Search over biaxial strain in the (001) plane for the wanted volume per atom of CeSb (rock salt)

The question for CeSb (rock salt) is at which biaxial strain in the (001) plane its volume per atom reaches 33.168 Å³, within 0.100 Å³. We are answering it with SevenNet-0 calculations in SevenNet. The available settings are -2, -1, 0, +1 and +2 %, and nothing in between can be run.

At 0 %, the starting point, the result is 32.357 Å³. Our current value is too low, and stretching a crystal usually gives it more volume. That tells us which side to search, so the next setting was +1 %, giving 32.874 Å³. Drawing a straight line through the last two results puts the target near +1.6 %. We ran the closest available setting, +2 %, and got 33.405 Å³. The search ends without a match. The target of 33.168 Å³ falls between the results for +1 % and +2 %, two neighbouring settings, yet both miss the tolerance. +2 % comes closest at 33.405 Å³, and interpolating linearly puts the target at roughly +1.6 %.

Below is the complete list of runs, kept in the order they were made.

\begin{tabular}{lr}
\hline
strain (\%) & volume per atom (Å³) \\
\hline
0 & 32.357 \\
1 & 32.874 \\
2 & 33.405 \\
\hline
\end{tabular}